Search among crystals of space group P4/mbm for a set volume per atom

Task: find which of 10 crystals of space group P4/mbm has a volume per atom of 11.7 Å³, within 0.5 Å³. The volume per atom is calculated for one candidate at a time, with SevenNet-l3i5 in SevenNet.

The search starts from the known mean atomic mass of each crystal, listed here.

\begin{tabular}{lr}
\hline
candidate & mean atomic mass (u) \\
\hline
GeSeS & 61 \\
LiNbO3 & 30 \\
SrHfO3 & 63 \\
Sr2ZrSnO6 & 48 \\
SnSeS & 77 \\
SrTiO3 & 37 \\
Ge2Sn3 & 100 \\
Ca3In2 & 70 \\
LiTaO3 & 47 \\
SrNbO3 & 46 \\
\hline
\end{tabular}

In earlier results for crystals of space group P4/mbm, mean atomic mass and volume per atom mostly rise together. A higher mean atomic mass points to a larger volume per atom. The next candidate is picked on that basis.

1. Run 1 is SrTiO3. The volume per atom comes out at 12.3 Å³.
2. Too high, so we look for a lower mean atomic mass. LiNbO3 has 30 u. It gives 11.9 Å³.

The target was 11.7 Å³. This crystal meets it, so the search stops.